### Finding the pressure that gives MnFe2Ni9 (Cmmm) the wanted lattice parameter a

We look for the pressure that gives MnFe2Ni9 (Cmmm) a lattice parameter a of 4.92 Å, within 0.01 Å. Each run is a PBEsol calculation in VASP 6.6.1. The available settings are 0, 3, 6 and 9 GPa. No other values can be used.

The search starts at 0 GPa, with a result of 4.95 Å. The value so far is too high. Since pressure usually shortens the lattice parameters, we move to 6 GPa. It gives 4.90 Å.

We draw a straight line through the last two results. It meets the target at about 3.6 GPa. We run at 3 GPa, the closest setting we have, and get 4.93 Å. The result is within the tolerance. The search is done.